## Tuning the band gap of In5As3P2 (C2) by share of P replaced by Sb

At which share of P replaced by Sb does the band gap of In5As3P2 (C2) reach 0.303 eV, within 0.020 eV? rSCAN calculations in VASP 6.6.1 are used to find out. The calculations start from structures that had already been relaxed with PBEsol. No settings other than 0, 25, 50 and 100 % can be run.

The first run, at 0 %, gives 0.451 eV. Since the first run, at the extreme setting, came out too high, the search can only move in one direction. 25 % comes next and gives 0.299 eV. That matches the target of 0.303 eV within the tolerance, and the search stops here. Interpolation between the runs puts the exact value of 0.303 eV at about 24.3 %.